Calculations with MACE-MPA-0 in MACE 0.3.16 determine at which strain along [001] under uniaxial stress the mean nearest-neighbour distance of ReWMo2O12 (I4mm) reaches 1.833 Å within 0.001 Å. Calculations are available only at -1.2, 0, +1.2 and +2.4 %.

The first run, at 0 %, gives 1.839 Å.

The result is above the target. To find the direction, a second run is made at +2.4 %, which gives 1.833 Å.

This meets the target within tolerance, which ends the search.